## Crystals of space group P3m1 screened for minimum direct gap

Which of 12 crystals of space group P3m1 has a minimum direct gap of 0.470 eV, within 0.070 eV? The minimum direct gap is calculated with r2SCAN+D3(BJ) in VASP, one candidate at a time. The structures had been relaxed with PBEsol before these calculations. Known values of mean atomic mass for all candidates:

| candidate | mean atomic mass (u) |
|---|---|
| AlInAsP | 61.92 |
| ZnCd5Se4S2 | 83.95 |
| Cd8SeS7 | 75.17 |
| Si5PbC6 | 34.97 |
| Cd2HgSeS2 | 94.75 |
| MgCdSeS | 61.94 |
| Cd5SnSe4S2 | 88.40 |
| Sn5PbC6 | 72.73 |
| Cd6Te2SeS3 | 92.07 |
| Ga2AsP | 61.34 |
| Ge5PbC6 | 53.53 |
| MgZnO2 | 30.42 |

Within crystals of space group P3m1, earlier results link a higher mean atomic mass to a smaller minimum direct gap in most cases. Candidates are chosen with this in mind. The first candidate is Sn5PbC6, with a minimum direct gap of 0.571 eV. To bring the value down, Cd8SeS7 is chosen for its higher mean atomic mass of 75.17 u. It yields 1.254 eV. For Cd8SeS7, the rule of thumb fails: the result moved away from the target. The mean atomic mass alone does not settle the matter, so the search goes on. Since the value is above the target, the next candidate has a higher mean atomic mass: Cd2HgSeS2 at 94.75 u, giving 0.440 eV. This crystal fits the requirement within the tolerance, which completes the search after three runs.